**Matching a degree of spin polarisation near the Fermi level within crystals that contain indium**

Target: a degree of spin polarisation near the Fermi level of 19.07 % ± 2.00 %, among 8 crystals that contain indium. Each degree of spin polarisation near the Fermi level is calculated individually with LDA (VWN) in FLEUR. Structures come from an earlier relaxation with PBE. The mean atomic mass is available for each candidate beforehand:

| candidate | mean atomic mass (u) |
|---|---|
| InNi6Sn (P4/mmm) | 73 |
| TmLuIn2 (Heusler) | 143 |
| In3Co2Ni (P-3m1) | 87 |
| MnInNi2 (Heusler) | 72 |
| TbInAu2 (Heusler) | 167 |
| In2CoNi (P4/mmm) | 87 |
| InCoAu2Sn (P3m1) | 137 |
| SmLuIn2 (Heusler) | 139 |

The choice of candidate follows a trend seen in earlier results for crystals that contain indium: a higher mean atomic mass mostly comes with a higher degree of spin polarisation near the Fermi level.

The search begins with InNi6Sn, whose degree of spin polarisation near the Fermi level is 15.76 %. The result is below the target. We move to a higher mean atomic mass and try In3Co2Ni (87 u), which gives 18.76 %. It is the crystal that was looked for, found after two runs.